Calculations with PBE, run in the unnamed code, can tell us at which pressure the maximum zone-centre phonon frequency without LO shift of MnPt3 (Cu3Au type) comes to 202.95 cm⁻¹, within a tolerance of 0.70 cm⁻¹. Only the following settings can be computed: 0, 1.5, 3 and 6 GPa.

We begin at 0 GPa, which gives 197.90 cm⁻¹. The first run already used a setting at one end of the available range, and its result came out too low. That leaves only settings on one side to try, so the next run uses 1.5 GPa. It gives 201.38 cm⁻¹. The direction was right and the step too small. At 3 GPa, further along, the result is 204.75 cm⁻¹. The target of 202.95 cm⁻¹ lies between the results for 1.5 GPa and 3 GPa, two neighbouring settings, but neither of them comes within the tolerance. The closer of the two is 1.5 GPa, with 201.38 cm⁻¹. A straight line drawn between the two results would reach the target at about 2.2 GPa.